Sought is a crystal among 11 crystals of space group R3 whose band gap is 1.00 eV (within 0.10 eV). Candidates are calculated one after the other with LDA, using FLEUR MaX-R8.1. The calculations were done on structures that had previously been relaxed with PBE.

The table below gives the known mean atomic mass of every candidate.

| candidate | mean atomic mass (u) |
|---|---|
| MgSn2PbO6 | 56 |
| AlIn3O6 | 47 |
| MgGeSn2O6 | 43 |
| Co6PdPtSi8 | 55 |
| Lu2AlGaO6 | 54 |
| Co4SiGe3 | 60 |
| In4Ni3Pt | 104 |
| LiNb2AgO6 | 40 |
| Co3PtSi4 | 61 |
| GaIn3O6 | 51 |
| Mg2GeSnO6 | 34 |

Previous calculations on crystals of space group R3 mostly show a smaller band gap for those with a higher mean atomic mass. The search was guided accordingly.

1. A first calculation for Co3PtSi4 yields 0.00 eV.
2. Since the value is too low, a lower mean atomic mass is looked for. AlIn3O6 (47 u) is chosen and gives 1.48 eV.
3. Fitting a straight line to the last two results gives a mean atomic mass of about 52 u. So GaIn3O6 is next, at 51 u. Its result is 1.04 eV.

The search is complete at this point. The crystal sought is this one, found after three runs.